This section finds the biaxial strain in the (001) plane at which AlGa2As3 (Imm2) has a density of 4.66 g/cm³, within 0.01 g/cm³. The runs use PBEsol in VASP. The calculations cover only the settings -2, -1, 0, +1 and +2 %.

At 0 %, the first run gives 4.75 g/cm³. The next run uses +2 % and gives 4.66 g/cm³. This choice follows from the last result, which was too high, and from the fact that stretching a crystal usually lowers its density. That is within the tolerance, so no further run is needed.